**Finding the share of Mg replaced by Zn that gives MgO (Pm-3n) the wanted lattice parameter a**

We look for the share of Mg replaced by Zn that brings the lattice parameter a of MgO (Pm-3n) to 5.590 Å, to within 0.002 Å, calculating with MACE-MPA-0+D3(BJ) in MACE. The settings available for the runs were 0, 16.7, 66.7, 83.3 and 100 %, and no others.

We start at 16.7 %, which gives 5.595 Å. That is too high, and one run does not tell us which way to go, so a second run follows at 0 %. It gives 5.589 Å.

The result is within the tolerance, so the search is complete after two runs in total. To hit 5.590 Å exactly, interpolation between the runs suggests about 2.8 %.